This entry seeks, among 13 crystals of space group Pnnm, one with a minimum direct gap of 5.066 eV, within 0.200 eV. The minimum direct gap is calculated for one candidate at a time with r2SCAN in GPAW. The crystal structures had been relaxed with PBEsol before these calculations. The table lists the candidates with their known mean atomic masses.

\begin{tabular}{lr}
\hline
candidate & mean atomic mass (u) \\
\hline
CaI2 & 98 \\
RuP2 & 54 \\
SiC & 20 \\
FeTe2 & 104 \\
CaBr2 & 67 \\
OsP2 & 84 \\
OsSe2 & 116 \\
FeS2 & 40 \\
CaF2 & 26 \\
FeSe2 & 71 \\
CaCl2 & 37 \\
AlH3 & 8 \\
FeP2 & 39 \\
\hline
\end{tabular}

Earlier results for crystals of space group Pnnm show that those with a higher mean atomic mass mostly have a smaller minimum direct gap. This guides the choice among the candidates.

1. For CaF2, the first candidate, the calculation gives 7.623 eV.
2. With the result too high, CaBr2 is chosen for its higher mean atomic mass of 67 u. It returns 5.163 eV.

This is the crystal the search was looking for, found after two runs.